The aim of this search is to find which of 13 indium-doped crystals has a substitution energy of 3.49 eV, within 0.20 eV. The substitution energy is calculated with MACE-MPA-0+D3(BJ) in MACE 0.3.16 for one candidate at a time. The distance to the site's neighbours of each candidate, known from earlier calculations, is listed in the table below.

```
candidate   crystal structure                                                             defect  mean distance to neighbours (Å)
MgZnO2                 P4/mmm  In-doped, +3% biaxial strain in the (001) plane, cell of 32 atoms                           2.1868
TiZnO3                   C2/m                                         In-doped, cell of 30 atoms                           2.1745
PtSnS4                   P3m1                                         In-doped, cell of 36 atoms                           2.6059
AlGaO3                   C2/m                                         In-doped, cell of 30 atoms                           2.1522
SiC               zinc blende                                         In-doped, cell of 54 atoms                           2.1069
ZrHfO4                   Pban                                         In-doped, cell of 24 atoms                           2.1324
ZnHgS2                   P3m1                                         In-doped, cell of 32 atoms                           2.4764
SiGe                     R-3m                                         In-doped, cell of 28 atoms                           2.5669
HgZnTe2                   R3m                                         In-doped, cell of 28 atoms                           2.8553
Sc3Al2GaN6                 Cm                                         In-doped, cell of 24 atoms                           2.1480
WTeSe                       –                                  In-doped, sheet, cell of 36 atoms                           2.8846
SiGe5                    P3m1                                         In-doped, cell of 24 atoms                           2.5804
GeSnN2                   Ima2                                         In-doped, cell of 32 atoms                           2.3153
```

For indium-doped crystals, it is known from earlier results that the distance to the site's neighbours and the substitution energy mostly move in opposite directions: those with a larger distance to the site's neighbours tend to have a lower substitution energy. This served as a guide in choosing.

1. For In-doped Sc3Al2GaN6, the first candidate, the substitution energy is 2.98 eV.
2. This is too low, so a crystal with a smaller distance to the site's neighbours is tried next: In-doped SiC, whose distance to the site's neighbours is 2.1069 Å. It gives 3.44 eV.

The result agrees with the target of 3.49 eV within the tolerance, and the search among the crystals ends here.